## Finding the biaxial strain in the (001) plane that gives CoNi4Si10 (I4/mmm) a chosen volume per atom

We want to find the biaxial strain in the (001) plane at which CoNi4Si10 (I4/mmm) has a volume per atom of 13.23 Å³, within 0.01 Å³. To find it, we use calculations with PBE, carried out in VASP. Calculations are available only at the following settings: -0.5, 0, +0.5 and +1 %.

At +1 %, the first calculation gives 13.33 Å³. The value so far is too high. Since stretching a crystal usually gives it more volume, the next setting should lie on the side this indicates, so we try 0 %. It gives 13.26 Å³. From a straight line through the two most recent results, the target lies at about -0.43 %. So the next run is at -0.5 %, the nearest available setting. It gives 13.23 Å³. This is within the tolerance of the target, so the search ends here.